In this exercise we search among 12 crystals of space group Immm that contain platinum for one whose density is 13.7 g/cm³ within 0.5 g/cm³. Each candidate is calculated in turn with PBE in VASP. The mean atomic mass is already known for every candidate and is listed in the table below.

\begin{tabular}{lr}
\hline
candidate & mean atomic mass (u) \\
\hline
Na2PtO2 & 55 \\
Ni4PtSi10 & 47 \\
Rb2PtS2 & 86 \\
Ta4Al8Cu3Pt & 83 \\
Co2PtGe6 & 83 \\
Fe3Pt2 & 112 \\
Pd3Pt2 & 142 \\
Fe2CoPt & 91 \\
Pt2Rh & 164 \\
NbPt2 & 161 \\
MnFeNi5Pt & 75 \\
Pt2Ir & 194 \\
\hline
\end{tabular}

Earlier results for crystals of space group Immm that contain platinum show that those with a higher mean atomic mass mostly have a higher density, and we use this to guide the choice among the candidates.

1. We start with Pt2Ir, for which the calculation gives 21.2 g/cm³.
2. We are above the target and therefore move to a lower mean atomic mass. For Fe3Pt2, at 112 u, we find 13.6 g/cm³.

This is the crystal we were looking for, and it took two runs to find it.